The task here is to pick out, from 11 crystals of the WC type, one with a lattice parameter c of 4.5025 Å to within 0.0600 Å. The lattice parameter c is calculated one crystal after another, using SevenNet-l3i5 in SevenNet.

Known mean atomic mass for all candidates:

| candidate | mean atomic mass (u) |
|---|---|
| TbTe | 143.3 |
| PtMo | 145.5 |
| CrC | 32.0 |
| MnNi | 56.8 |
| SnTe | 123.2 |
| LiRh | 54.9 |
| MoP | 63.5 |
| AlCo | 43.0 |
| MoC | 54.0 |
| WC | 97.9 |
| CuRu | 82.3 |

Among crystals of the WC type, a higher mean atomic mass has mostly gone with a larger lattice parameter c in earlier results, so the search uses that as a guide. The first run is for TbTe: 4.0623 Å. The result is below the target, so the next candidate should have a higher mean atomic mass. PtMo has 145.5 u and comes out at 4.5144 Å. So this crystal is the one, and no further candidates need checking.